### Finding a target band gap among crystals that contain zinc

The task is to find, among 9 crystals that contain zinc, one with a band gap of 3.6 eV, to within 0.1 eV. Each candidate is calculated separately with r2SCAN in GPAW. Values of the formation energy for all candidates, known from earlier calculations, are given here.

```
candidate           formation energy (eV/atom)
Zn3MoN4 (Pmn2_1)                         −0.37
Rb4ZnHgCl8 (Pm)                          −1.79
Zn4CdTe4Se (R3m)                         −0.59
Mg2ZnCdTeSO2 (Pm)                        −1.41
Zn5PbTe6 (P3m1)                          −0.50
ZnInAsTe (R3m)                           −0.48
ZnReN2 (P6_3/mmc)                         0.08
Cs2ZrZn3F12 (R-3m)                       −3.11
MgZn8CdSe10 (P3m1)                       −0.89
```

Within crystals that contain zinc, the band gap has mostly been smaller where the formation energy is higher, according to earlier results. This rule, limited to crystals that contain zinc, steers the choice of candidates.

First calculated is Cs2ZrZn3F12, and the result is 4.4 eV. Since the result lies above the target, we turn to a crystal with a higher formation energy. This is Rb4ZnHgCl8, at −1.79 eV/atom, and it gives 3.6 eV. The search ends with this crystal, after two runs.